**Search over biaxial strain in the (010) plane for a set in-plane stress of Si3GeO8 (Cmmm)**

Goal for Si3GeO8 (Cmmm): find the biaxial strain in the (010) plane that gives an in-plane stress of −27.66 GPa, to within 2.00 GPa. Runs are done in UPET at the PET-MAD-S 1.6 level. The available settings are -3, -1.5, +1.5 and +3 %, and no others can be run.

Starting at +1.5 %, the calculation gives 11.34 GPa. More stretching needs more tensile stress. With the value too high, that points to −1.5 % as the next setting. Result: −13.27 GPa. Straight-line estimate: −3.3 %. The run at −3 %, nearest to it, yields −28.70 GPa. Close enough to −27.66 GPa. Stopped after three runs.